Which of 12 crystals of space group Cmmm has a density of states near the Fermi level of 1.295 states/eV per atom, within 0.040 states/eV per atom? We calculate the density of states near the Fermi level one candidate at a time with RPBE in SIESTA.

The following table gives the known mean atomic mass for each candidate.

```
candidate	mean atomic mass (u)
TiTaO4	49
HfWO4	71
VCrO4	28
HfVCo4Si4	58
ZrW	138
TaCrO4	49
ZrHfCo4Si4	62
NbCrO4	35
TiNbO4	34
Co3Cu	60
HfTaCo4Si4	71
TiVO4	27
```

The search relies on earlier results for crystals of space group Cmmm, in which a higher mean atomic mass mostly comes with a higher density of states near the Fermi level.

Our first calculation, for Co3Cu, yields a density of states near the Fermi level of 1.203 states/eV per atom.

The last value lies below the target, so the next candidate needs a higher mean atomic mass. We choose HfWO4 (71 u), which gives 0.794 states/eV per atom.

Against the rule of thumb, HfWO4 takes us further from the target. The mean atomic mass is clearly not all that counts, and we go on. To bring the value up, we take ZrW, a crystal with a higher mean atomic mass of 138 u. The result is 1.268 states/eV per atom.

The result identifies this crystal as the one sought, which completes the search.